## Films with (001) faces screened for a prescribed electron affinity

The aim is to identify which of 13 films with (001) faces has an electron affinity of 3.43 eV within 0.10 eV. Candidates are calculated one after another with PBE in VASP.

For each candidate, the band gap obtained in earlier calculations is shown below.

```
candidate	crystal structure	film	band gap (eV)
CaMgH4(001)	P2_1/m	12.0 Å	2.8
Ge(001)	P4_32_12	5.3 Å, H-capped	1.8
Li2HIO(001)	Pnma	9.9 Å	3.7
GaSb(001)	Pa-3	7.5 Å	0.4
MgS(001)	–	10 Å, Mg at the surface	2.9
RuTe2(001)	Pa-3	6.5 Å	0.3
NaBr(001)	rock salt	12.1 Å	4.2
YTaO4(001)	P2_1	16.1 Å	2.5
PbS(001)	rock salt	15.0 Å	0.9
HfO2(001)	rutile	9.7 Å	3.9
NaBiSe2(001)	Fd-3m	15.1 Å	1.4
AgCl(001)	rock salt	8.4 Å	1.2
FeSiO3(001)	C2/c	9.9 Å	0.2
```

Earlier results for films with (001) faces show that those with a larger band gap mostly have a smaller electron affinity. This is used to guide the choice of candidates.

A first calculation is made for YTaO4(001), yielding 1.11 eV.

This result is below the target, so a crystal with a smaller band gap is taken next: FeSiO3(001), whose band gap is 0.2 eV. It gives 4.74 eV.

Drawing a straight line through the last two points, the target should sit near a band gap of 1.0 eV. PbS(001) is nearest among those left, with 0.9 eV, and comes out at 3.54 eV.

A linear estimate from the last two results places the target near a band gap of 1.0 eV. The closest remaining candidate is AgCl(001), at 1.2 eV, which yields 4.43 eV.

Contrary to expectation, AgCl(001) gives a value further from the target. This indicates that the band gap is not all that counts, and further candidates are considered. A larger band gap is sought in the next candidate because the last result lies above the target. This leads to Ge(001), with 1.8 eV, which gives 3.45 eV.

This crystal is therefore accepted as the one looked for, and the search is concluded.